The aim here is to find which of 13 crystals that contain nitrogen has a density of 5.9 g/cm³ within 0.5 g/cm³, calculating the density with PBE in the unnamed code for one candidate at a time. The following table gives the known mean atomic mass of each candidate.

| candidate | structure | mean atomic mass (u) |
|---|---|---|
| Mo4N | P-43m | 79.6 |
| Zr2Zn2N | P-3m1 | 65.4 |
| Al4N3 | Pm | 21.4 |
| C3BrN | R-3c | 26.0 |
| Ge4N | Pm-3m | 60.9 |
| ZnSn2N3 | Imm2 | 57.5 |
| W3N | Cu3Au type | 141.4 |
| V2SiN2 | Cmmm | 31.6 |
| Zn2Si3N | P4/mmm | 38.2 |
| Ta2N | P-3m1 | 125.3 |
| HfMnN2 | Cmmm | 65.4 |
| Mg2Si3N3 | Cmm2 | 21.9 |
| TaN | P6/mmm | 97.5 |

Among crystals that contain nitrogen, a higher mean atomic mass has mostly gone along with a higher density in earlier results, which served as a guide in this search.

1. W3N is taken first, and its density comes to 16.2 g/cm³.
2. Since the result lies above the target, the next candidate has a lower mean atomic mass. It is ZnSn2N3, at 57.5 u, and it gives 6.3 g/cm³.

This is the crystal the search was looking for, so no further candidates were examined.